The search covers 9 crystals of two elements. The target is a Debye temperature of 348.8 K with a tolerance of 20.0 K, and each candidate is calculated singly with PET-OMat-S in UPET. The table below lists the mean nearest-neighbour distance for each candidate. These values come from earlier calculations.

```
candidate	structure	mean nearest-neighbour distance (Å)
Ga2Au	antifluorite	2.683
YHg	R-3m	3.169
BiSb3	Fm-3m	3.333
LaY	R-3m	3.624
Ge11Pb5	P3m1	2.630
Nb4C5	I4/m	2.184
Cu3Rh	Cmmm	2.591
MgO	zinc blende	1.998
VMo3	Fm-3m	2.700
```

For crystals of two elements, the Debye temperature has mostly decreased as the mean nearest-neighbour distance increased in earlier results. The choice of the next candidate follows this pattern.

The calculation begins with Ge11Pb5 and yields 196.3 K. The result is below the target. Moving to a smaller mean nearest-neighbour distance leads to Nb4C5, whose mean nearest-neighbour distance is 2.184 Å. The calculation gives 682.1 K. A linear estimate based on the two most recent results suggests a mean nearest-neighbour distance of about 2.490 Å. The nearest remaining crystal is Cu3Rh, whose mean nearest-neighbour distance is 2.591 Å. It gives 345.1 K. It meets the target of 348.8 K within the tolerance. The search ends after three runs.